Screening crystals that contain tin for a target effective hole mass

The question is which of 10 crystals that contain tin has an effective hole mass of 1.6 mₑ, within 0.1 mₑ. The effective hole mass is calculated one candidate at a time with r2SCAN in VASP 6.6.1. The geometries used here come from an earlier relaxation with LDA.

Earlier calculations give the minimum direct gap for every candidate. The following table lists them.

```
candidate,structure,minimum direct gap (eV)
Ti2SnPbO6,P4/mmm,1.5
HfGeSn2O8,Cmm2,2.8
ZrTiSn2S2O4,I4mm,1.3
BaSnS2,P2_1/c,2.1
SrTiSnPbO6,I-4,3.4
ZrSnPb2O6,P4mm,3.1
SrSnS2,P2_1/c,1.5
MgZnSn2O6,R3,3.0
SnPbBi2O6,R3,2.7
ZrSnPb2O6,R3m,3.5
```

Among crystals that contain tin, a larger minimum direct gap mostly goes with a larger effective hole mass. The search uses this rule to choose the next candidate.

Candidate one is Ti2SnPbO6. Its calculated effective hole mass is 0.4 mₑ. The result falls short of the target. So we choose MgZnSn2O6, whose minimum direct gap is larger at 3.0 eV. Its result is 2.0 mₑ. A straight line through the last two results puts the target at a minimum direct gap of about 2.6 eV. Of the crystals left, SnPbBi2O6 comes nearest with 2.7 eV, and it gives 1.3 mₑ. The target is estimated at a minimum direct gap of about 2.8 eV by a straight line through the last two points, and HfGeSn2O8, with 2.8 eV, is the closest remaining choice. It gives 1.6 mₑ. This crystal meets the requirement. The search ends after four runs.